# Locating the biaxial strain in the (001) plane at which MgS (rock salt) attains a target volume per atom

At which biaxial strain in the (001) plane does MgS (rock salt) attain a volume per atom of 17.906 Å³ (tolerance 0.030 Å³)? This is addressed with MACE-MPA-0 calculations performed in MACE. Calculations are available only at the following settings: -1.5, -0.75, 0, +0.75 and +1.5 %.

The search starts at -0.75 %, giving 17.558 Å³. The result so far is too low. Given that stretching a crystal usually gives it more volume, +0.75 % is chosen next and yields 17.901 Å³. This meets the target of 17.906 Å³ within tolerance, and the search stops.